The question is which of 13 crystals of space group Pmmn has a formation energy equal to -0.6962 eV/atom to within 0.1000 eV/atom. Candidates are calculated one after another with LDA, using Quantum ESPRESSO 7.5.

For each candidate, the mean nearest-neighbour distance from earlier calculations is as follows.

| candidate | mean nearest-neighbour distance (Å) |
|---|---|
| Ni3Mo | 2.45 |
| Ti3Cu2Ag | 2.56 |
| ScAlN2 | 2.06 |
| YScN2 | 2.26 |
| Ag2PdSn | 2.76 |
| ZrTiSi4 | 2.51 |
| AlNi | 2.44 |
| Ti3AlCu2 | 2.57 |
| ScInN2 | 2.22 |
| ZrHfO4 | 2.06 |
| ZrGeO4 | 1.94 |
| ZrSiO4 | 1.87 |
| ZrTiO4 | 1.98 |

The choice is guided by earlier results for crystals of space group Pmmn: in these, the formation energy is mostly higher where the mean nearest-neighbour distance is larger. The first candidate is ZrGeO4. Its formation energy is -2.6930 eV/atom. To raise the result, AlNi is chosen, whose mean nearest-neighbour distance is larger (2.44 Å). Its value is -0.6226 eV/atom. This crystal is the one sought, and the search ends.